Mean nearest-neighbour distance of SiC (P3m1) as a function of biaxial strain in the (0001) plane

Calculations with PET-OMat-S in UPET determine the biaxial strain in the (0001) plane at which the mean nearest-neighbour distance of SiC (P3m1) comes to 1.8732 Å, within 0.0010 Å. The available settings are limited to -1.5, -0.75, 0, +0.75 and +1.5 %.

Starting at 0 % gives a value of 1.8943 Å. So far the value was too high. The next setting, -0.75 %, lies on the side indicated by the fact that stretching a crystal usually moves its atoms apart. Its result was 1.8835 Å. A straight line through the last two runs reaches the target at about -1.47 %. The nearest available setting, -1.5 %, gives 1.8729 Å. This lies within the tolerance of the target, so the search ends.